Which pressure brings the lattice parameter b of Al6CuRu2 (C2/m) to 3.1591 Å, within 0.0030 Å? Calculations with PBE in VASP 6.6.1 can answer this. Please keep in mind that only 0, 2.5, 5 and 10 GPa can be computed. Intermediate settings are not accessible.

At 0 GPa, the calculation gives 3.1733 Å. Because pressure usually shortens the lattice parameters, and the current value is too high, the appropriate next step is 5 GPa. The run there gives 3.1422 Å. Drawing a straight line through the two most recent points puts the target near 2.3 GPa, so the next run is at 2.5 GPa, the closest setting available, and it yields 3.1574 Å. That is close enough to the target of 3.1591 Å, and the search concludes after three runs.